This entry records a search among 9 crystals of space group P4/mmm that contain nickel for a density of 8.56 g/cm³, within 0.20 g/cm³. I run EAM in LAMMPS for one candidate at a time.

Below are the candidates with their known mean atomic mass.

| candidate | mean atomic mass (u) |
|---|---|
| FeCo2Ni | 58.1 |
| Fe5Co4Ni | 57.4 |
| CoNi2Pd | 70.7 |
| Co2NiPt | 92.9 |
| Ti2NiW | 84.6 |
| Co5Ni2Pt3 | 99.7 |
| Co2Ni9Pt | 70.1 |
| CoNiPt2 | 126.9 |
| Fe4Co3Ni | 57.4 |

Among crystals of space group P4/mmm that contain nickel, a higher mean atomic mass has mostly gone with a higher density in earlier results, so I let that guide which candidate to try.

My first calculation is for Fe4Co3Ni. The result is 8.35 g/cm³. That is too low, so I take a crystal with a higher mean atomic mass: FeCo2Ni, with 58.1 u. It gives 8.61 g/cm³. So this is the one, found after two runs.